I went looking among 10 crystals that contain calcium for one with a longitudinal speed of sound of 4.864 km/s (tolerance 0.100 km/s), running VASP with PBEsol on one candidate after another.

I already had the mean nearest-neighbour distance of every candidate from previous calculations, listed below.

```json
[
  {"candidate": "Ca2NCl", "structure": "R-3m", "mean nearest-neighbour distance (Å)": 2.546},
  {"candidate": "CaAl2Se4", "structure": "I-4", "mean nearest-neighbour distance (Å)": 2.471},
  {"candidate": "Ca2TaBiO6", "structure": "C2/m", "mean nearest-neighbour distance (Å)": 2.090},
  {"candidate": "CaPb3Se4", "structure": "Pm-3m", "mean nearest-neighbour distance (Å)": 3.029},
  {"candidate": "Ca2ZrTiO6", "structure": "P4mm", "mean nearest-neighbour distance (Å)": 1.996},
  {"candidate": "Ca6As2PI3", "structure": "C2/m", "mean nearest-neighbour distance (Å)": 2.966},
  {"candidate": "CaMg2SbAs", "structure": "P-3m1", "mean nearest-neighbour distance (Å)": 2.813},
  {"candidate": "Ca2AuP", "structure": "Heusler", "mean nearest-neighbour distance (Å)": 3.052},
  {"candidate": "BaCaAlRuO6", "structure": "F-43m", "mean nearest-neighbour distance (Å)": 2.075},
  {"candidate": "Ca2MgAsN", "structure": "P4/mmm", "mean nearest-neighbour distance (Å)": 2.417}
]
```

The choice was guided by earlier results on crystals that contain calcium: those with a larger mean nearest-neighbour distance mostly have a lower longitudinal speed of sound.

First up was Ca2NCl, at 6.433 km/s. Too high. Next I took CaPb3Se4, whose mean nearest-neighbour distance is larger (3.029 Å), and got 3.572 km/s. A straight line through the last two results puts the target at a mean nearest-neighbour distance of about 2.811 Å. Of the crystals left, CaMg2SbAs comes nearest (2.813 Å), and it gave 4.878 km/s. That makes this the crystal I was after, matching 4.864 km/s closely enough.